The task is to find the biaxial strain in the (100) plane at which Si3Ge (P-4m2) has a density of 3.12 g/cm³, within 0.01 g/cm³. The calculations are carried out with PBE in CP2K. The runs are restricted to -1, 0, +1 and +2 %, and no other settings can be used.

The first calculation is made at 0 % and gives 3.07 g/cm³.

Our value is too low. It is known that stretching a crystal usually lowers its density, so the search continues with -1 %. This gives 3.12 g/cm³.

That is within the tolerance, so the search finishes after two runs.